At which pressure does the lattice parameter a of CdTe (zinc blende) reach 6.3311 Å, within 0.0080 Å? To answer this I ran calculations with PBEsol in Quantum ESPRESSO. Only the settings 0, 1, 2, 3 and 4 GPa can be run, and no values in between.

At 0 GPa, the first calculation gave 6.5023 Å.
With the result too high, I relied on the fact that pressure usually shortens the lattice parameters. That points towards 1 GPa, which gave 6.4533 Å.
That moved in the right direction but fell short, so the next run was further on, at 2 GPa, giving 6.4094 Å.
The last two runs, joined by a straight line, suggest about 3.8 GPa. At 4 GPa, the nearest setting available, the result was 6.3331 Å.
As this is within the tolerance, no further runs were needed. The search took four runs in total.